# Setting the minimum direct gap of SiGe3O8 (Immm) through the choice of biaxial strain in the (001) plane

The task is to find the biaxial strain in the (001) plane that puts the minimum direct gap of SiGe3O8 (Immm) at 2.28 eV, with a tolerance of 0.08 eV. We calculate with PBEsol, using GPAW. The available settings are -3, -1.5, 0 and +1.5 %. There are no runs at any other setting.

First run, at 0 %: 2.13 eV. Too low, and one run alone gives no direction. At -3 % the result is 2.90 eV. The target lies between the results at -3 % and 0 %, so next is -1.5 %, between the two. It gives 2.51 eV. The search ends without a match. The target of 2.28 eV falls between the results for -1.5 % and 0 %, which are neighbours, but both miss the tolerance. 0 % comes closest with 2.13 eV. Interpolating linearly gives about -0.6 % for the target.